# Setting the volume per atom of BN (zinc blende) through the biaxial strain in the (001) plane

At what biaxial strain in the (001) plane does the volume per atom of BN (zinc blende) come to 6.04 Å³, within 0.02 Å³? The runs below, done with PBE+D4 in VASP 6.6.1, answer this. I should say that runs are possible at -2, -1, 0, +1 and +2 % and at nothing in between.

At 0 %, the first calculation gave 5.87 Å³. The value so far is too low. Since stretching a crystal usually gives it more volume, the next setting belongs on the side that corrects this, so I tried +1 %, which gives 5.96 Å³. A linear estimate from the last two runs gives about +1.9 %. The next run was therefore at +2 %, the nearest available setting, with a result of 6.05 Å³. This result is close enough to 6.04 Å³, so no further runs are needed. The search took three runs in total.